Which biaxial strain in the (100) plane brings the mean nearest-neighbour distance of ZrTiSi2 (P2_1/m) to 2.555 Å, within 0.002 Å? Calculations with PBE, carried out in SIESTA, settle this. Only the settings 0, +1, +2 and +3 % can be computed.

The search starts at +2 %, where the value is 2.576 Å.
The value so far is too high. It is known that stretching a crystal usually moves its atoms apart. The next setting is therefore +1 %, on the side this points to. It gives 2.565 Å.
By a linear estimate, the target lies at about +0.1 %. The closest setting we can use is 0 %, which gives 2.554 Å.
The result falls within the tolerance around the target. The search is complete after three runs.